# Biaxial strain in the (010) plane needed for the target band gap of Al3Ga2InP6 (Pm)

This report tracks a search for the biaxial strain in the (010) plane that brings the band gap of Al3Ga2InP6 (Pm) to 2.21 eV within 0.01 eV, using HSE06@PBE in GPAW. Structures come from an earlier relaxation with PBEsol. Only the settings 0, +0.5, +1 and +1.5 % are available for runs.

Run 1 at +1 % gives 2.13 eV. The value is too low, but a single run cannot tell which way to move. At 0 % we get 2.20 eV. With 2.20 eV at 0 %, the target is met after two runs.